Determination of the biaxial strain in the (001) plane at which CoNiB2 (Amm2) attains a specified Fermi velocity

This entry determines, by calculations with LDA in VASP 6.6.1, the biaxial strain in the (001) plane that brings the Fermi velocity of CoNiB2 (Amm2) to 3.589 ×10⁵ m/s within 0.020 ×10⁵ m/s. Before these calculations, the structures were relaxed with PBEsol. The available runs are limited to the settings -3, -1.5, 0, +1.5 and +3 %.

The first calculation, at 0 %, yields 3.385 ×10⁵ m/s.

Since the result is too low and its trend with the setting is not yet known, a further run follows at +3 %, with 3.132 ×10⁵ m/s.

Linear estimation from the last two runs suggests -2.4 %. Taking the nearest available setting, -3 %, one obtains 3.592 ×10⁵ m/s.

That result lies within the tolerance, and the search is complete.